## Finding the strain along [1-100] under uniaxial stress that gives HfWC2 (R-3m) a chosen volume per atom

For HfWC2 (R-3m), we look for the strain along [1-100] under uniaxial stress at which the volume per atom equals 11.284 Å³ within 0.010 Å³. Each run uses PBE in VASP. The calculations cover only the settings -2, -1, 0, +1 and +2 %.

The first run, at 0 %, gives 11.346 Å³. So far the value is too high. Given that stretching a crystal usually gives it more volume, the search turns to -2 %, where the calculation yields 11.229 Å³.

From a linear estimate through the last two points, the target lies at about -1.1 %. At -1 %, the closest available setting, the calculation gives 11.287 Å³. The result is close enough to the target of 11.284 Å³, so no further run is needed.

The runs discussed so far are summarised in the following table, in chronological order.

| strain (%) | volume per atom (Å³) |
|---|---|
| 0 | 11.346 |
| -2 | 11.229 |
| -1 | 11.287 |